**Locating a target band gap among crystals that contain silicon**

This search covers 15 crystals that contain silicon, and the aim is a band gap of 1.320 eV within 0.100 eV. Candidates are calculated one by one with LDA in VASP 6.6.1. The crystal structures had been relaxed with PBE+D3(BJ) before these calculations. Known in advance, the mean atomic mass of the candidates is shown below.

```
candidate    structure  mean atomic mass (u)
SiSnTe2S2           Pm                 77.69
HfSi2Te8C         P3m1                105.62
ZrHfSi2O8         C2/m                 37.82
SiSeS             Ima2                 46.37
SiS2              Ibam                 30.74
HfTaSi2O8         C2/m                 45.30
Si3Ge3As2P4         Cm                 47.99
Si2SnTe8C         P3m1                100.64
SiGePb2N4         P3m1                 71.39
Si2SeS3             Cm                 38.55
Si2Se3S             P1                 54.19
SiGe5P6             Cm                 48.09
HfWSi2O8          C2/m                 45.54
SiSe2             Ibam                 62.01
SiSeS             P3m1                 46.37
```

In earlier results for crystals that contain silicon, the band gap is mostly smaller where the mean atomic mass is higher. This is used to choose the next candidate.

1. A first calculation, for SiS2, yields a band gap of 2.443 eV.
2. With the result too high, Si2Se3S is chosen for its higher mean atomic mass of 54.19 u. It yields 1.581 eV.
3. Linear estimation from the last two results suggests a mean atomic mass of about 61.29 u. With 62.01 u, SiSe2 is the nearest candidate left. It yields 1.339 eV.

Its value matches the target of 1.320 eV within the tolerance, so the search ends here.